Which of the barium vacancies reaches a target defect formation energy

We search among 11 barium vacancies for one with a defect formation energy of 7.452 eV within 0.200 eV, computing one candidate at a time with MACE-MPA-0 in MACE 0.3.16.

Earlier calculations give the outward shift of the neighbours for every candidate, as the following table shows.

```
candidate    crystal structure                                                                 defect  mean outward shift of neighbours (Å)
Ba2ZrSnO6                Fm-3m                                           Ba vacancy, cell of 39 atoms                                   0.1
Ba3MgTaNbO9               P3m1                             Ba vacancy (site 3 of 3), cell of 29 atoms                                   0.0
BaAl2B2O7                  R32                                           Ba vacancy, cell of 47 atoms                                   0.1
Ba3Ti2TaO9               P-3m1                             Ba vacancy (site 1 of 2), cell of 29 atoms                                   0.0
BaCl2                     Pnma                                           Ba vacancy, cell of 23 atoms                                   0.0
BaLi2Si                   Pmmn                                           Ba vacancy, cell of 31 atoms                                   0.0
Ba2CuHgO4               P4/mmm                                           Ba vacancy, cell of 31 atoms                                   0.2
Ba3HfNb2O9              P4/mmm                             Ba vacancy (site 2 of 2), cell of 29 atoms                                   0.0
BaNb2PbO6               P4/mmm                                           Ba vacancy, cell of 39 atoms                                   0.1
BaSnO3                    Cmmm  Ba vacancy, −1.2% biaxial strain in the (110) plane, cell of 29 atoms                                   0.1
BaZnSnSb2               Cmc2_1                                           Ba vacancy, cell of 29 atoms                                   0.0
```

Earlier results for barium vacancies show that those with a larger outward shift of the neighbours mostly have a higher defect formation energy. This guides the choice of the next candidate. The first candidate is the Ba vacancy in Ba3HfNb2O9, and its defect formation energy comes out as 2.673 eV. Since the result is too low, we go to a larger outward shift of the neighbours: the Ba vacancy in BaAl2B2O7, at 0.1 Å, gives 7.585 eV. This crystal is the one the search looks for, and the search ends after two runs.